Target band gap across crystals that contain sulfur

Which of 11 crystals that contain sulfur has a band gap of 2.43 eV, within 0.07 eV? The band gap is calculated with LDA in CP2K 2026.2, one candidate at a time.

The formation energy of every candidate is known from earlier calculations:

```
candidate,structure,formation energy (eV/atom)
Mg3ZnTeS3,Amm2,-1.135
Mg4Se3S,Cm,-1.237
ZnSnS2,P4/mmm,-0.452
Mg3HgSe2S2,P3m1,-1.012
CaZn6CdS8,P-42m,-0.995
TiSnSeS3,P3m1,-0.906
MgZn3Se2S2,C2,-0.919
Zn3PbS4,P3m1,-0.743
Ge3SnTe2S2,P4/mmm,-0.089
Sb2As2Te3S3,Cm,-0.110
Cu3AsSe3S,R3m,-0.177
```

Earlier results for crystals that contain sulfur show that a higher formation energy mostly goes with a smaller band gap. This guides the choice. First calculated is CaZn6CdS8: 1.85 eV. This is too low, so the next candidate has a lower formation energy: Mg4Se3S, at -1.237 eV/atom. It gives 2.45 eV. This is the crystal the search was looking for.